### Finding the share of Si replaced by Sn that sets the longitudinal speed of sound of SiC (zinc blende)

Question: at which share of Si replaced by Sn does the longitudinal speed of sound of SiC (zinc blende) reach 9.28 km/s, within 0.30 km/s? We answer this with LDA calculations in VASP 6.6.1. Runs can be done at 0, 25, 50, 75 and 100 % and nowhere else. Any answer has to come from one of these settings.

Starting point: 75 %. This gives 6.89 km/s. Too low so far. We do not yet know which way to move, so we test 25 %. This gives 9.43 km/s. That is within the tolerance of the target. The search ends here.